# Finding a target formation energy among crystals of space group C2/m

Using MACE-MPA-0 in MACE 0.3.16, I calculate the formation energy of 11 crystals of space group C2/m one by one until one comes to -2.6186 eV/atom, within 0.1000 eV/atom.

Here is the mean nearest-neighbour distance of each candidate, as known from previous calculations.

| candidate | mean nearest-neighbour distance (Å) |
|---|---|
| Zn6Se5S | 2.61 |
| Zn6SeS5 | 2.53 |
| Bi4AsBrO4 | 2.46 |
| Sr2ZrHfO6 | 2.18 |
| Sn6C5 | 2.33 |
| Ba2YTaO6 | 2.20 |
| Hf4CuAg | 2.90 |
| Sr4NbRhO8 | 2.15 |
| Sc2Ti2S7 | 2.35 |
| Ni3Au2Sn2 | 2.59 |
| Al3Ag | 2.82 |

For crystals of space group C2/m, a larger mean nearest-neighbour distance has mostly gone with a higher formation energy in earlier results, and this guides my choice.

1. Starting with Ni3Au2Sn2, I find -0.0242 eV/atom.
2. The result is above the target. I therefore choose Sr4NbRhO8, with a smaller mean nearest-neighbour distance of 2.15 Å, and get -2.6196 eV/atom.

This is the crystal I was looking for, so the search ends after two runs.